# Tuning of the density of CsPbF3 (cubic perovskite) by strain along [001] under uniaxial stress

The strain along [001] under uniaxial stress at which the density of CsPbF3 (cubic perovskite) reaches 5.819 g/cm³ within 0.006 g/cm³ is sought. It is determined by PET-MAD-S 1.6 calculations with UPET 0.3.1. Only -1.5, -0.75, 0, +0.75 and +1.5 % are supported as settings for new runs.

Starting at 0 %, the result is 5.850 g/cm³. It is known that stretching a crystal usually lowers its density. With the current value too high, +1.5 % was therefore chosen next, and 5.791 g/cm³ was obtained. Linear estimation from the last two runs gives about +0.79 %. The run is made at +0.75 %, the closest available, with the result 5.821 g/cm³. Since the target is reached within the tolerance, the search is complete.